# Selection by elastic constant C13 among crystals of four elements

Of 13 crystals of four elements, the one whose elastic constant C13 equals 106.7 GPa to within 3.0 GPa is to be identified. Calculations are done singly, with PBEsol using the unnamed code. Earlier calculations provide the volume per atom for every candidate, as given in the following table.

| candidate | structure | volume per atom (Å³) |
|---|---|---|
| Zn2Hg2TeS3 | P3m1 | 24.152 |
| Zn2Ni2SbAs | P4mm | 14.586 |
| Ti3Ta3Al2C4 | P-3m1 | 12.718 |
| AlGa3InAs5 | R3m | 23.776 |
| AlAgSiTe4 | I-4 | 29.541 |
| Ba2FeHgS4 | P4/mmm | 27.286 |
| CaCoNiSi2 | I-4m2 | 14.648 |
| MgZnHgO3 | P3m1 | 13.356 |
| NaLaZr2O6 | P4/mmm | 13.733 |
| Sc2AlInN4 | R-3m | 10.803 |
| GaIn5SbAs5 | P3m1 | 28.300 |
| MgGePN | P3m1 | 16.725 |
| Zr3Al3Cu2Pd | P-62m | 16.578 |

Previous results for crystals of four elements point to an opposing tendency, namely that a larger volume per atom mostly accompanies a lower elastic constant C13. This informs the choice.

For CaCoNiSi2, the first candidate, the calculation gave 91.7 GPa. The value lies below the target. The next calculation was for Ti3Ta3Al2C4, which has a smaller volume per atom (12.718 Å³), and the result was 119.6 GPa. A linear estimate from the last two results placed the target at a volume per atom of about 13.610 Å³. The nearest candidate left was NaLaZr2O6 (13.733 Å³), which gave 106.0 GPa. The result matches the target of 106.7 GPa, so this is the crystal that was looked for. The search took three runs.